Finding the pressure that gives YCoIr4 (Cmmm) a target lattice parameter b

This search asks at which pressure the lattice parameter b of YCoIr4 (Cmmm) reaches 8.5284 Å, within 0.0070 Å. PBEsol calculations in CP2K 2026.2 answer it. Runs exist only at the following settings: 0, 2.5, 5 and 10 GPa.

At 0 GPa, the first calculation yields 8.6710 Å. So far the result is too high. Because pressure usually shortens the lattice parameters, the next run uses 5 GPa and obtains 8.5934 Å.

From a linear estimate through the last two points, the target lies near 9.2 GPa. We take 10 GPa, the nearest setting, and get 8.5251 Å. This lies within the tolerance, so the search stops.

The table below gives each run in the sequence in which it took place.

| pressure (GPa) | b (Å) |
|---|---|
| 0 | 8.6710 |
| 5 | 8.5934 |
| 10 | 8.5251 |